Goal: among 12 crystals of space group R-3m, a crystal with a maximum zone-centre phonon frequency without LO shift of 123 cm⁻¹ (within 20 cm⁻¹). Each candidate was run singly with r2SCAN+D3(BJ)-ATM in the unnamed code. For each candidate the mean nearest-neighbour distance had been calculated before. The table gives these values.

| candidate | mean nearest-neighbour distance (Å) |
|---|---|
| BaSrTe2 | 3.3953 |
| YAgO2 | 2.1086 |
| YCuO2 | 1.9235 |
| Ba2CuO2F | 2.2285 |
| GaCuO2 | 1.8816 |
| ZrSn3S8 | 2.5716 |
| YAuO2 | 2.0813 |
| ZnCl2 | 2.4564 |
| CaCl2 | 2.7439 |
| ScBN2 | 1.9764 |
| MgCl2 | 2.4991 |
| CdCN2 | 1.5114 |

The next candidate was chosen using earlier results for crystals of space group R-3m, in which a larger mean nearest-neighbour distance mostly came with a lower maximum zone-centre phonon frequency without LO shift.

Started with GaCuO2, which gave 732 cm⁻¹. The last result was above the target. Next was ZnCl2, chosen for its larger mean nearest-neighbour distance of 2.4564 Å, and it gave 262 cm⁻¹. Fitting a straight line to the last two results pointed to a mean nearest-neighbour distance of about 2.6264 Å. Next was ZrSn3S8, with 2.5716 Å, the nearest available. Result: 337 cm⁻¹. The run on ZrSn3S8 did not follow the rule of thumb and took the result away from the target. Other factors besides the mean nearest-neighbour distance were at work. The search went on. Since the value was too high, the next candidate needed a larger mean nearest-neighbour distance. CaCl2, at 2.7439 Å, was run and gave 237 cm⁻¹. To bring the value down toward the target, a larger mean nearest-neighbour distance was tried: BaSrTe2, at 3.3953 Å, which gave 136 cm⁻¹. That matched the target of 123 cm⁻¹ within the tolerance, and the search among crystals stopped here.